We search for the pressure that brings the density of Li2NbOsS6 (R-3) to 4.82 g/cm³ within 0.03 g/cm³, using SevenNet-l3i5 in SevenNet 0.13.0. We can run calculations only at 0, 2, 4, 6 and 8 GPa.

A first calculation at 6 GPa returns 4.93 g/cm³. The current result is too high, and pressure raises the density. The search therefore tries 2 GPa next and obtains 4.68 g/cm³. The straight line through the two latest runs hits the target at about 4.2 GPa. We take 4 GPa, the nearest setting, and obtain 4.81 g/cm³. This lies within the tolerance around the target of 4.82 g/cm³, so the search stops after three runs.